Calculations with PBEsol in Quantum ESPRESSO 7.5 are made one candidate at a time, to find which of 9 crystals that contain magnesium has a formation energy of -3.2976 eV/atom, within 0.0300 eV/atom. The mean atomic mass of every candidate is already known and is listed below.

```
candidate	structure	mean atomic mass (u)
MgSc2O4	R3m	25.5
MgHgSe2	P3m1	95.7
Mg6TeSe2S3	Cm	44.0
MgSiSbN	P3m1	47.0
MgZnCd2Se4	P222_1	78.8
Mg4TeSe3	Cm	57.7
MgAuSb	half-Heusler	114.3
Mg4HfTiSe8	P222_1	68.2
Ba2Mg	I4/mcm	99.7
```

Previous results offer a hint for crystals that contain magnesium: where the mean atomic mass is higher, the formation energy is mostly higher too.

A calculation for MgHgSe2 opens the search and yields -0.6882 eV/atom.

Too high, then. Next is MgSc2O4, whose mean atomic mass of 25.5 u is lower, and it yields -3.2909 eV/atom.

This crystal fits, and the search ends here.